**Tuning the in-plane stress of Si5Sn3 (R3m) by biaxial strain in the (0001) plane**

Using UPET 0.3.1 with PET-OMat-S, the search determines the biaxial strain in the (0001) plane at which the in-plane stress of Si5Sn3 (R3m) equals 2.328 GPa, within a tolerance of 0.300 GPa. Calculations are limited to a fixed set of settings, namely -2, -1, +1 and +2 %.

At +1 %, the starting point, the result is 1.298 GPa. The latest result is too low. The next setting is taken from the side indicated by the fact that more stretching needs more tensile stress, so the search proceeds to +2 %, where the value is 2.499 GPa. This meets the target within the allowed tolerance, and the search ends with two runs in total.